### Which of the crystals of space group Cmmm has the wanted density

Which of 11 crystals of space group Cmmm has a density of 11.33 g/cm³, within 0.20 g/cm³? We calculate the density with r2SCAN in VASP, one candidate at a time. For every candidate, we already know the mean atomic mass, listed here:

```
candidate	mean atomic mass (u)
Al4Sb3P	63
KTa2AgS6	70
Ba2SrHfTi2O9	52
Al6CuPt3Ir2	100
ZrHf3O8	63
TaWSi4	80
AgPd3	107
GaMo3	89
Ba3HfSn2O9	65
Ta3WSe8	113
Pd2PbO3	78
```

Earlier results for crystals of space group Cmmm guide the search. In these crystals, the density is mostly higher when the mean atomic mass is higher.

A first calculation for TaWSi4 yields 9.47 g/cm³.

Since the value is too low, we choose GaMo3, with a higher mean atomic mass of 89 u. The calculation gives 9.57 g/cm³.

The value falls short, so the search moves to a higher mean atomic mass. AgPd3, at 107 u, returns 11.45 g/cm³.

This value meets the target of 11.33 g/cm³, so the search has found its crystal.